In-plane stress of NiPt (P3m1) as a function of biaxial strain in the (11-20) plane

We want the biaxial strain in the (11-20) plane at which NiPt (P3m1) has an in-plane stress of -3.3 GPa, with a tolerance of 0.6 GPa. Each run is a PBE calculation in VASP. For this question, the set of allowed settings is fixed: -1.6, -0.8, +0.8 and +1.6 %.

At +0.8 %, the first run gives 2.9 GPa. At this point the result is too high. It is known that more stretching needs more tensile stress. Applying this, the next setting is -0.8 %, and the run gives -2.9 GPa. This is within the tolerance, so the search ends.